# Screening of crystals of space group F-43m for density

The search seeks, among 13 crystals of space group F-43m, one with a density of 5.4 g/cm³ to within 0.3 g/cm³, calculating each candidate in turn with PBE in VASP 6.6.1. The mean atomic mass of each candidate is already known:

| candidate | mean atomic mass (u) |
|---|---|
| HfTi4Si | 66.3 |
| MgZn4Te | 68.9 |
| WTeS4 | 73.3 |
| Mg4TiN | 26.5 |
| Si4C | 24.9 |
| Tl2I5 | 149.0 |
| HfB5 | 38.8 |
| SiB5 | 13.7 |
| Hf5C3 | 116.1 |
| Al4RuGe | 46.9 |
| HgPbH4 | 68.6 |
| Al4B3Sb | 32.8 |
| RhRu4Te | 105.8 |

The choice is guided by earlier results for crystals of space group F-43m, in which the density is mostly higher where the mean atomic mass is higher. For RhRu4Te, the first candidate, the density comes out as 10.9 g/cm³. To lower the result, Mg4TiN, with a lower mean atomic mass of 26.5 u, is calculated next: 1.6 g/cm³. From the last two results, a linear estimate gives a mean atomic mass of about 58.9 u. The closest candidate left is HfTi4Si (66.3 u), which gives 6.3 g/cm³. The value is too high. Al4RuGe is calculated next, because its mean atomic mass of 46.9 u is lower. The result is 4.9 g/cm³. The results so far and the search rule place the sought crystal at a mean atomic mass between 46.9 u and 66.3 u, but none of the remaining candidates falls in this range. The closest result, 4.9 g/cm³, was obtained for Al4RuGe.